Among 14 films that contain lead, one with an ionisation energy of 6.38 eV, within 0.10 eV, was to be found. Candidates were calculated one at a time with PBEsol in GPAW. From earlier calculations, the following values of band gap are available for the candidates:

```
candidate         crystal structure    film  band gap (eV)
Si3PbC4(11-20)                 P3m1   6.5 Å           0.42
Pb5SeS4(010)                   Immm   5.9 Å           1.33
WPbO4(001)                   I4_1/a   8.9 Å           2.90
SnPbSeS(11-20)                  R3m  12.6 Å           1.13
Pb3SeS2(010)                   Immm   9.0 Å           0.75
Pb2TeSe(11-20)                 R-3m   4.4 Å           1.23
Cd2PbS3(100)                   Imm2   8.4 Å           1.74
CdPbSe2(100)                 Pmn2_1   8.1 Å           1.19
Pb2O3(010)                     Cmcm  16.6 Å           1.12
Pb6SeS5(100)                   C2/m  12.6 Å           0.88
SnPb2Se3(11-20)               P-3m1   8.6 Å           0.71
Sn3PbO8(100)                   Cmmm   6.8 Å           1.04
SnPb3Te2Se2(100)               C2/m  14.4 Å           0.29
Pb5Te2Se3(100)                 C2/m  12.7 Å           0.90
```

Among films that contain lead, earlier results indicate that the ionisation energy is mostly higher where the band gap is larger. This served as a guide in the search.

1. The search was started with SnPb2Se3(11-20), which gave 4.47 eV.
2. Too low, so the search moved to a larger band gap, choosing Cd2PbS3(100) at 1.74 eV. It gave 5.11 eV.
3. To bring the result up, WPbO4(001) was taken next, as its band gap of 2.90 eV is larger. It gave 6.96 eV.

The search has been stopped without a match. From the results so far and the rule that guided the search, the wanted crystal should have a band gap between 1.74 eV and 2.90 eV, but none of the untried candidates falls in that range. The closest result was that of WPbO4(001), with 6.96 eV.